# Which of the crystals of space group P1 has the wanted volume per atom

A volume per atom of 32.73 Å³, within 0.80 Å³, is sought among 12 crystals of space group P1. The volume per atom of each candidate is obtained separately from a PET-MAD-S 1.6 calculation in UPET. The following table lists the candidates with the mean atomic mass of each, taken as known.

| candidate | mean atomic mass (u) |
|---|---|
| MgZn3Hg2Se6 | 91.29 |
| Zn2CdHg3Te6 | 134.21 |
| K4Se3S3 | 48.95 |
| ZnCu2GeTe2Se2 | 84.78 |
| ZrHf2SnSe8 | 99.89 |
| Al2In4SbAs3P2 | 76.81 |
| ZnCdHgTe3 | 126.86 |
| Al4In6SbAs8P | 77.45 |
| Ga2In6Te6SeS | 106.56 |
| Si3SnSe7S | 65.65 |
| ScGa2InN4 | 44.41 |
| Sc4AlGa2BN8 | 29.32 |

The choice is guided by earlier results for crystals of space group P1, in which the mean atomic mass and the volume per atom mostly rise together.

The crystal K4Se3S3 comes first, and its volume per atom turns out to be 29.67 Å³.

That is too low, so a crystal with a higher mean atomic mass is chosen next: Si3SnSe7S, whose mean atomic mass is 65.65 u. It gives 27.13 Å³.

Contrary to the rule of thumb, Si3SnSe7S took the result further from the target, which shows that the mean atomic mass does not decide the matter alone. The search goes on. As the result is too low, the search moves to a higher mean atomic mass and takes MgZn3Hg2Se6 (91.29 u), which comes out at 25.44 Å³.

With MgZn3Hg2Se6 the value went the wrong way, despite what the mean atomic mass suggested, so more than the mean atomic mass is at work here. Further candidates follow. To bring the result up, a crystal with a higher mean atomic mass is needed, and ZnCdHgTe3, with a mean atomic mass of 126.86 u, gives 32.86 Å³.

The value is close enough to the target of 32.73 Å³, so the search ends with this crystal.